# Search among crystals of space group Cmmm for a prescribed density of states near the Fermi level

Calculations with TPSS in VASP were performed for one candidate at a time, to identify which of 10 crystals of space group Cmmm has a density of states near the Fermi level of 0.69 states/eV per atom within 0.02 states/eV per atom.

For all candidates, the mean atomic mass is already known and is given in the following table.

```
candidate  mean atomic mass (u)
CuIr                      127.9
CoCu                       61.2
NbSi                       60.5
AgW                       145.9
NaLiTa2S6                  58.4
InWO4                      60.4
Ga3Ni5                     62.8
TiSi                       38.0
TaAg                      144.4
HfSi                      103.3
```

Earlier results for crystals of space group Cmmm show that those with a higher mean atomic mass mostly have a higher density of states near the Fermi level. This trend guided the choice of candidates.

The calculation for Ga3Ni5, taken first, yields 0.47 states/eV per atom. Too low. Moving to a higher mean atomic mass, the next candidate is HfSi (103.3 u), which yields 0.42 states/eV per atom. Contrary to the expected trend, the result for HfSi is further from the target. The mean atomic mass is therefore not all that counts. Further candidates were calculated. Since the value falls short of the target, AgW was taken next because of its higher mean atomic mass of 145.9 u. The result is 0.70 states/eV per atom. The result matches the target of 0.69 states/eV per atom within the tolerance, so this is the crystal sought.